Which of 11 sheets that contain selenium has an electron affinity of 5.31 eV, within a tolerance of 0.07 eV? To answer this, the electron affinity is computed for each candidate in turn with PBE in GPAW 26.7.0. Structural relaxation preceded these calculations and was performed with rev-vdW-DF2. Earlier calculations provide the band gap of each candidate, as listed in the following table.

| candidate | form | band gap (eV) |
|---|---|---|
| PtSnP2Se6 | 2 layers | 0.815 |
| B2SeC | 3 layers | 0.225 |
| Sb4Te3Se3 | 2 layers | 0.369 |
| GaSe | single layer | 2.006 |
| MoSe2 | 2 layers | 1.181 |
| ZrSe2 | 3 layers | 0.204 |
| MnGeP2Se6 | single layer | 0.680 |
| Ge2SeS | 4 layers | 1.111 |
| SnSe | 4 layers | 0.683 |
| ZrSn2Se6 | 2 layers | 0.190 |
| WSe2 | single layer | 1.642 |

In sheets that contain selenium, a larger band gap has usually been associated with a smaller electron affinity. This observation, limited to sheets that contain selenium, guides the order in which candidates are examined.

Starting with Sb4Te3Se3, the calculated electron affinity amounts to 4.39 eV. This result is too low, so a crystal with a smaller band gap is taken next: ZrSe2, whose band gap is 0.204 eV. It gives 5.29 eV. This crystal is therefore the one sought, and the search concludes.